Finding the strain along [1-100] under uniaxial stress that gives GaSe (P6_3/mmc) a chosen volume per atom

The aim is a volume per atom of 23.49 Å³ for GaSe (P6_3/mmc), within 0.02 Å³, and the setting to vary is the strain along [1-100] under uniaxial stress. Each run is an LDA calculation in GPAW 26.7.0. I can only run the calculation at -1.5, -0.75, 0, +0.75 and +1.5 %, so I will restrict the search to these settings.

I begin at 0 %, which gives 23.57 Å³. I have a value that is too high. Because stretching a crystal usually gives it more volume, the next setting to try is -0.75 %, and it yields 23.48 Å³. This is near enough to 23.49 Å³, and the search is finished. Interpolating between the runs, I would expect exactly 23.49 Å³ at about -0.667 %.